Among 11 crystals of two elements, which one reaches a band gap of 0.83 eV within 0.20 eV? The band gap is calculated for a single candidate at a time, using PBE+D3(BJ) in Quantum ESPRESSO. We took the crystal structures as relaxed beforehand with PBEsol.

Each candidate comes with a known mean atomic mass, as listed below.

| candidate | mean atomic mass (u) |
|---|---|
| BN (wurtzite) | 12 |
| Al2O3 (R-3c) | 20 |
| ZnCu (P4/mmm) | 64 |
| ZnS (P6_3mc) | 49 |
| RbH (rock salt) | 43 |
| GaN (wurtzite) | 42 |
| AlN (wurtzite) | 20 |
| MgTe (rock salt) | 76 |
| BP (zinc blende) | 21 |
| AlN (NiAs type) | 20 |
| Al2Se3 (Cc) | 58 |

Within crystals of two elements, earlier results show the mean atomic masses and band gaps mostly moving in opposite directions, with a higher mean atomic mass usually meaning a smaller band gap. This is what guides our choice.

The first candidate is RbH, and its band gap comes out as 2.89 eV. To bring the result down, we choose ZnCu, whose mean atomic mass is higher at 64 u. The calculation gives 0.00 eV. A straight line through the last two results puts the target at a mean atomic mass of about 58 u. Of the candidates left, Al2Se3 comes nearest (58 u), and it gives 1.91 eV. After three runs, the search stops without finding the crystal. The rule behind the search places its mean atomic mass between 58 u and 64 u, and no candidate left untried has a value there. The nearest we came was ZnCu, with 0.00 eV.